# Setting the volume per atom of As (R-3m) by pressure

At which pressure does the volume per atom of As (R-3m) reach 19.0 Å³, within 0.3 Å³? Calculations with PBEsol in the unnamed plane-wave code are used to find out. The available settings are limited to -1, 0, 5, 7.5 and 10 GPa.

First up is 0 GPa, giving 19.8 Å³.
So far the result is too high, and pressure lowers the volume per atom. That points to 7.5 GPa, and the run there gives 18.0 Å³.
By a linear estimate from the last two points, the target sits at about 3.3 GPa. The run at 5 GPa, the closest available, gives 18.5 Å³.
This one has no exact answer. 0 GPa and 5 GPa sit next to each other and their results enclose 19.0 Å³, but both are outside the tolerance. 5 GPa gives the closest value, 18.5 Å³. Drawing a straight line between the two results, the target would be reached at around 3.1 GPa.